At which biaxial strain in the (001) plane does GaInSbP (Pm) have a mean nearest-neighbour distance of 2.520 Å, within 0.001 Å? The calculations below, done with SevenNet-0 in SevenNet, answer this. The setup allows runs at -1.5, -0.75, 0, +0.75 and +1.5 % and at no other settings.

At 0 %, the first run gives 2.526 Å. The value so far is too high. Since stretching a crystal usually moves its atoms apart, the next run was −1.5 %, which gave 2.514 Å. Drawing a straight line through the last two results puts the target near −0.75 %. I ran the nearest setting, −0.75 %, and got 2.520 Å. The result is within the tolerance. The search is finished after three runs.